The question here is which of 15 crystals of space group P6/mmm has a density of 5.22 g/cm³, within 0.20 g/cm³. The density is calculated one candidate at a time with PBE in the unnamed code.

For every candidate, the mean atomic mass is already available, as shown below.

| candidate | mean atomic mass (u) |
|---|---|
| CuPt2 | 151.24 |
| BI | 68.86 |
| MgSn4N | 85.53 |
| Mg2O | 21.54 |
| Cd3Si | 91.33 |
| Si5F | 26.57 |
| Ti2SiGe2 | 53.82 |
| K2Be2Pt | 58.26 |
| Rb2Sn | 96.55 |
| Si6C | 25.79 |
| Ti4Bi2Te | 105.29 |
| CuSn4 | 107.68 |
| CaSb | 80.92 |
| ScAl2Sb2As | 69.56 |
| NaRh2 | 76.27 |

For crystals of space group P6/mmm, previous calculations suggest that a higher mean atomic mass usually goes together with a higher density. The search made use of this trend.

For the first candidate, Si6C, the calculated density is 2.60 g/cm³. The result lies below the target, so K2Be2Pt is tried next, as its mean atomic mass is higher (58.26 u). It gives 3.00 g/cm³. This is too low, so the next candidate has a higher mean atomic mass: CaSb, with 80.92 u. It gives 3.05 g/cm³. Since the result is below the target, a crystal with a higher mean atomic mass is chosen next. This is Ti4Bi2Te, whose mean atomic mass is 105.29 u, and it gives 8.31 g/cm³. A straight line through the two latest results points to a mean atomic mass near 90.97 u. The remaining candidate closest to this is Cd3Si (91.33 u). The calculation yields 5.27 g/cm³. With 5.27 g/cm³, Cd3Si is close enough to 5.22 g/cm³, and the search ends after five runs.